# Searching among crystals that contain aluminium for a target maximum lasting d-shell moment

We have 13 crystals that contain aluminium and want one with a maximum lasting d-shell moment of 0.708 μB, give or take 0.100 μB. The maximum lasting d-shell moment is obtained from PBEsol+DMFT calculations in w2dynamics, for one candidate after another. The geometries used here come from an earlier relaxation with PBEsol. The DMFT results are for the paramagnetic state at 600 K.

From earlier calculations, the candidates have these values of maximum instantaneous d-shell moment:

```
candidate              max. instantaneous moment of a d shell (μB)
AlFe3 (Fm-3m)                                                  2.5
Al2PtRu (P4/mmm)                                               1.4
Mn2AlCo4Ge (P4/nmm)                                            3.5
V2ZnAl5 (Cmmm)                                                 1.9
BaMn2Al2 (I4/mmm)                                              3.5
AlCoNiIr (Pmmm)                                                1.6
Al3Fe4Ni (Cmmm)                                                1.8
Mn4Al5Fe (P4/mmm)                                              2.7
AlFe7 (I4/mmm)                                                 2.5
Al2Mo5 (R-3m)                                                  1.8
Ti2MnAl2FePt2 (P-4m2)                                          1.9
Al2InFe3Co6 (Immm)                                             2.8
TiAl10W (P312)                                                 1.7
```

Among crystals that contain aluminium, a larger maximum instantaneous d-shell moment has mostly gone together with a larger maximum lasting d-shell moment in earlier results, and we use this to choose.

We calculate AlFe7 first and obtain 2.210 μB. That is too high, so next we take a crystal with a smaller maximum instantaneous d-shell moment: AlCoNiIr, whose maximum instantaneous d-shell moment is 1.6 μB. It gives 0.710 μB. This is the crystal we were looking for, and the search ends here.